Task: find the biaxial strain in the (0001) plane at which the volume per atom of YScGaN3 (P3m1) reaches 11.31 Å³, within 0.02 Å³. We answer this with PET-MAD-S 1.6 calculations in UPET. The available settings are -2.25, -1.5, -0.75 and 0 %. No other values can be used.

Run 1 is at 0 %. We get 11.71 Å³.

The current value is too high. Because stretching a crystal usually gives it more volume, the next setting is -1.5 %. This run gives 11.44 Å³.

We draw a straight line through the last two results. It meets the target at about -2.22 %. We run at -2.25 %, the closest setting we have, and get 11.31 Å³.

This is within the tolerance, so the search ends.

The next table shows every run described above, in order.

```
strain (%)	volume per atom (Å³)
0	11.71
-1.5	11.44
-2.25	11.31
```